Screening crystals of four elements by effective electron mass

Calculations with PBEsol in VASP 6.6.1 are run on one candidate at a time to find which of 14 crystals of four elements has an effective electron mass of 0.193 mₑ, within 0.020 mₑ. The table below shows the band gap of every candidate, as known from earlier calculations.

| candidate | structure | band gap (eV) |
|---|---|---|
| ScAl2BiO6 | I-42m | 2.644 |
| Mg3Hg3Se5S | P31m | 0.346 |
| SiGeSn4N8 | Pm | 0.829 |
| ScAlCu2O4 | P-3m1 | 1.889 |
| Zn3CdSeS3 | R3m | 1.428 |
| CaSn2PbO6 | Pmm2 | 1.381 |
| SrCaTi2O6 | Fm-3m | 1.835 |
| Sr2SeSO2 | R3m | 0.476 |
| BeSiCO | Amm2 | 0.607 |
| ScAgSn2O6 | I-42m | 1.157 |
| CuBSeS | P-4 | 1.498 |
| Ca2Mg4Bi3As | P3m1 | 0.467 |
| HfZnO2F2 | R3m | 3.625 |
| MgPb2Se2S | Immm | 0.570 |

Earlier results for crystals of four elements show that those with a larger band gap mostly have a larger effective electron mass, and this guided the choice of candidates.

A first calculation, for ScAlCu2O4, returns 0.599 mₑ. Since the value lies above the target, the search moves to a smaller band gap and takes Mg3Hg3Se5S (0.346 eV), which yields 0.053 mₑ. From a straight line through the previous two points, the target should correspond to a band gap of about 0.742 eV. The candidate nearest to this is SiGeSn4N8, with 0.829 eV, which gives 0.175 mₑ. With this the search ended, since this crystal meets the target of 0.193 mₑ, after three runs in total.